Finding the biaxial strain in the (001) plane that gives V2ZnO6 (C2) a chosen effective hole mass

For V2ZnO6 (C2), we look for the biaxial strain in the (001) plane that gives an effective hole mass of 2.336 mₑ (within 0.003 mₑ). Calculations with PBE in CP2K 2026.2 will tell us. A note on structures. These were relaxed with PBEsol before the calculations here. The available settings are 0, +0.75, +1.5 and +2.25 %. No values in between can be computed here.

The first run is at 0 %. It gives 2.535 mₑ. The first run sat at the edge of the available settings. Its result was too high, so every remaining candidate lies on one side. We try +0.75 % and get 2.478 mₑ. A linear estimate gives about +2.62 %. We pick +2.25 %, the closest available setting. The run gives 2.330 mₑ. The runs at +0.75 % and +2.25 % sit on either side of the target. A setting between them is next: +1.5 %. It gives 2.338 mₑ. This is close enough to the target of 2.336 mₑ. We stop here.